Finding the biaxial strain in the (0001) plane that gives SrPtTeO6 (P312) a target band gap

The task is to find the biaxial strain in the (0001) plane at which the band gap of SrPtTeO6 (P312) reaches 3.735 eV, within 0.030 eV. Each run is an r2SCANh+SOC calculation in the unnamed plane-wave code. Before these calculations, all structures had been relaxed with r2SCAN. Calculations can be performed at -4.5, -3, -1.5 and 0 % only.

At 0 %, the first run yields 3.542 eV.

With the first run at an end of the range and its value too low, only one direction is left to explore. The workflow continues with −3 %: 3.925 eV.

A straight line through the last two runs reaches the target at about −1.5 %. The nearest available setting is −1.5 %, which gives 3.734 eV.

With this result inside the tolerance, the workflow finishes after three runs.